I want the share of Te replaced by Se that brings the volume per atom of CdTe (zinc blende) to 31.7 Å³, within 0.3 Å³, and I find it through revPBE+D3(BJ) calculations in CP2K 2026.2. Runs are possible at 0, 25, 50, 75 and 100 %, and at no settings outside this list.

The run at 0 % comes first and gives 34.2 Å³. Because the first run, at the end of the range, gave a value that was too high, I could only move in one direction. I chose 25 % and obtained 32.6 Å³. From the last two runs, a linear estimate gives roughly 39 %. I use 50 %, as close as the settings allow, and get 31.2 Å³. Between the neighbouring settings 25 % and 50 % the result passes 31.7 Å³, but it lands within the tolerance at neither. The nearest result is 31.2 Å³, at 50 %. A straight-line estimate places the target at about 41 %.